Our task is to locate the pressure that brings the volume per atom of RuMoTe2Se2 (P2/m) to 21.08 Å³, within 0.04 Å³, by means of PBE calculations in VASP 6.6.1. Only the settings 0, 1, 2 and 4 GPa may be used for runs. Intermediate values are not accessible.

A first calculation at 0 GPa gives a value of 21.92 Å³. Because pressure lowers the volume per atom, a result that is too high tells us on which side of the current setting to look. The next run uses 1 GPa and yields 21.70 Å³. Drawing a straight line through the two most recent points, we expect the target at roughly 3.8 GPa. The closest setting we can use is 4 GPa. It gives 21.09 Å³. The result is within the tolerance, so the target of 21.08 Å³ is met and no further runs are needed.